At what biaxial strain in the (10-10) plane does the density of Mg2TiSiO6 (R3) reach 3.835 g/cm³, to within 0.009 g/cm³? Calculations with PET-MAD-S 1.6 in UPET answer the question. The calculations can only be run at a fixed set of settings, however: -1.6, -0.8, 0, +0.8 and +1.6 %.

The opening run is made at -0.8 % and returns 3.919 g/cm³. So far the value is too high. Since stretching a crystal usually lowers its density, the next setting to try is 0 %, which gives 3.877 g/cm³. If the last two results are joined by a straight line, the target lies at about +0.80 %. The nearest setting available, +0.8 %, gives 3.832 g/cm³. That is within the tolerance, so the search stops here.

The table that follows brings together every run mentioned so far, in the order in which it was made.

| strain (%) | density (g/cm³) |
|---|---|
| -0.8 | 3.919 |
| 0 | 3.877 |
| 0.8 | 3.832 |